## Matching a chosen ionisation energy within films with (11-20) faces

This search goes through 15 films with (11-20) faces one at a time, calculating the ionisation energy with AM05 in SIESTA 5.4.2, until one reaches 5.3 eV within 0.1 eV. The geometries used here come from an earlier relaxation with PBE. Earlier calculations give the following values of band gap for the candidates.

\begin{tabular}{lrrr}
\hline
candidate & crystal structure & film & band gap (eV) \\
\hline
Al2InSb3(11-20) & P3m1 & 9.0 Å & 0.887 \\
Al4SbAs2P(11-20) & R3m & 10.2 Å & 0.473 \\
GaSe(11-20) & NiAs type & 7.7 Å & 0.784 \\
Si2GeSn(11-20) & P3m1 & 8.2 Å, H-capped & 1.345 \\
AlAuO2(11-20) & P6\_3/mmc & 4.4 Å & 0.947 \\
Ga2InSbAs2(11-20) & P3m1 & 4.3 Å & 1.458 \\
ZnCd2Te3(11-20) & P3m1 & 9.1 Å & 1.629 \\
CsMgCl3(11-20) & P6\_3/mmc & 14.9 Å & 5.043 \\
Cd4SeS3(11-20) & P3m1 & 6.4 Å & 2.124 \\
In5AsP4(11-20) & R3m & 8.5 Å & 1.280 \\
AlGa2InAs4(11-20) & R3m & 4.1 Å & 1.831 \\
CdZnS2(11-20) & P3m1 & 4.0 Å & 2.991 \\
Ga5SbAs4(11-20) & R3m & 6.2 Å & 0.344 \\
MgCdSe2(11-20) & P3m1 & 4.3 Å & 2.846 \\
Ga2BiP(11-20) & R3m & 4.2 Å & 1.389 \\
\hline
\end{tabular}

Previous results suggest that, for films with (11-20) faces, the ionisation energy is mostly higher where the band gap is larger. Candidates are picked with this in mind.

The calculation for Ga2BiP(11-20), the first candidate, gives 4.7 eV.

Below target, hence a candidate with a larger band gap: Cd4SeS3(11-20), with 2.124 eV, giving 6.0 eV.

Linear estimate from the last two results: a band gap of about 1.728 eV. The closest remaining candidate is ZnCd2Te3(11-20), at 1.629 eV, which gives 5.3 eV.

This crystal is the one sought, and the search ends.